**Screening crystals of three elements for a wanted value of the Debye temperature**

The task is to find, among 10 crystals of three elements, one with a Debye temperature of 347.6 K ± 20.0 K. Candidates are calculated one after another with SevenNet-l3i5 in SevenNet 0.13.0.

The following values of mean nearest-neighbour distance come from earlier calculations on the candidates.

| candidate | structure | mean nearest-neighbour distance (Å) |
|---|---|---|
| TiMo2B6 | R-3m | 1.97 |
| CoIrSi | P6_3/mmc | 2.42 |
| AlGa3Au2 | Pn-3m | 2.67 |
| SrRuSe3 | cubic perovskite | 2.73 |
| Mg4Zn3O7 | Cm | 2.13 |
| MgZn5O6 | P31m | 2.00 |
| AlInTe2 | R-3m | 2.99 |
| TaMoN | P3m1 | 2.14 |
| Y4As2S3 | P-6m2 | 2.76 |
| V6AlIn | Pm-3 | 2.41 |

The choice of candidates is guided by a trend seen in earlier results for crystals of three elements: where the mean nearest-neighbour distance is larger, the Debye temperature is mostly lower.

The first run is for V6AlIn and gives 280.9 K.

The result lies below the target, which points to a smaller mean nearest-neighbour distance. The next candidate is TaMoN, with 2.14 Å, and it gives 340.7 K.

This meets the target: TaMoN gives 340.7 K. In all, two runs were needed.